Screening crystals of space group P3m1 for a target mean nearest-neighbour distance

Among 11 crystals of space group P3m1, one with a mean nearest-neighbour distance of 2.305 Å, within 0.030 Å, is sought. Calculations use PBEsol in VASP 6.6.1, one candidate per run. The candidates, with their known mean atomic mass:

```
candidate  mean atomic mass (u)
Al2SbAsP2                    52
BaSrCdAs2                    97
Zr2TaC2N                     67
AlGaAsP                      51
Ta4GeSnC4                    96
MgCu2O3                      33
LuCuBiI                     144
Y2CdSe4                      87
TiNb4VN6                     46
CoNiPd                       75
ScGa2InN4                    44
```

Earlier results for crystals of space group P3m1 show that those with a higher mean atomic mass mostly have a larger mean nearest-neighbour distance. This guides the choice of the next candidate.

1. The search starts with Al2SbAsP2: mean nearest-neighbour distance is 2.440 Å.
2. The value is too high. MgCu2O3, whose mean atomic mass is lower at 33 u, gives 1.934 Å.
3. A straight line through the last two results puts the target at a mean atomic mass of about 47 u. Closest among those left is TiNb4VN6 (46 u), which gives 2.135 Å.
4. Linear estimate: mean atomic mass near 57 u. The nearest remaining candidate, AlGaAsP at 51 u, gives 2.392 Å.

The search rule, applied to the data collected, narrows the required mean atomic mass to between 46 u and 51 u. None of the candidates still untested lies inside these limits. AlGaAsP came closest, with 2.392 Å. The search is therefore stopped without a crystal that meets the target of 2.305 Å.